Selection of a crystal from crystals of three elements for a set Debye temperature

The aim was to find which of 11 crystals of three elements had a Debye temperature of 630.58 K, within 20.00 K. The Debye temperature was calculated with PBEsol in GPAW 26.7.0 for one candidate at a time. Earlier calculations had already provided the mean nearest-neighbour distance for each candidate, as shown below.

| candidate | structure | mean nearest-neighbour distance (Å) |
|---|---|---|
| NaBeBi | P6_3/mmc | 2.7643 |
| NaAuTe | P6_3/mmc | 2.9180 |
| HfTiCl6 | Fm-3m | 2.4341 |
| TiCoP | half-Heusler | 2.3370 |
| KAgCl2 | P-3m1 | 2.8333 |
| CsPbBr3 | cubic perovskite | 3.1742 |
| Al8SbAs7 | Pmm2 | 2.4714 |
| RbLiS | P6_3/mmc | 2.7632 |
| Mg3ZnO4 | Pm-3m | 2.1157 |
| ZrTaN2 | P-3m1 | 2.2341 |
| LiIrS2 | P-3m1 | 2.4452 |

For crystals of three elements, previous results indicated that the mean nearest-neighbour distance and the Debye temperature mostly moved in opposite directions, those with a larger mean nearest-neighbour distance having a lower Debye temperature. This informed the selection. Starting with RbLiS, the calculation gave 296.02 K. Being too low, the result led to the choice of ZrTaN2, a crystal with a smaller mean nearest-neighbour distance of 2.2341 Å, which yielded 619.38 K. This crystal matched the target of 630.58 K, and the search ended after two runs.